**Search over biaxial strain in its plane for a target ionisation energy in MoS2 (single layer)**

The objective was an ionisation energy of 6.136 eV (tolerance 0.009 eV) for MoS2 (single layer), adjusted through the biaxial strain in its plane. Runs were done in GPAW with r2SCAN. No runs could be made outside the settings -1.2, 0, +1.2 and +2.4 %.

The search started at 0 %, which gave 6.112 eV.

This was too low. With only one run, the direction was not yet known, so a second run was made at -1.2 %. It gave 6.141 eV. This was within the tolerance, and the search ended after two runs.